PET-OMat-S calculations in UPET are used to find the biaxial strain in the (110) plane at which the strain normal to the plane of ZrHfPb2O6 (I4mm) equals 1.402 % to within 0.100 %. Runs are available at -2, -1, +1 and +2 % and at no other settings.

A first calculation at +1 % returns −0.653 %.

The value obtained so far is too low. Since a crystal that is stretched in a plane usually gets thinner across it, the next run uses −1 %, which gives 0.672 %.

Drawing a straight line through the last two points puts the target near −2.1 %. We run the closest available setting, −2 %, and obtain 1.337 %.

This is within the tolerance, so the search is complete.